# Si2GeN4 (R3m): finding the strain along [0001] under uniaxial stress that gives the wanted mean nearest-neighbour distance

Our target is a mean nearest-neighbour distance of 1.851 Å for Si2GeN4 (R3m), within 0.002 Å. We vary the strain along [0001] under uniaxial stress and calculate each setting with PET-OMat-S in UPET. At present the workflow accepts just the settings -3, -1.5, 0, +1.5 and +3 %.

The first result is 1.858 Å, at 0 %. The current value is too high, and stretching a crystal usually moves its atoms apart. The next run therefore uses −1.5 % and returns 1.851 Å. This falls within the tolerance, which completes the search in two runs.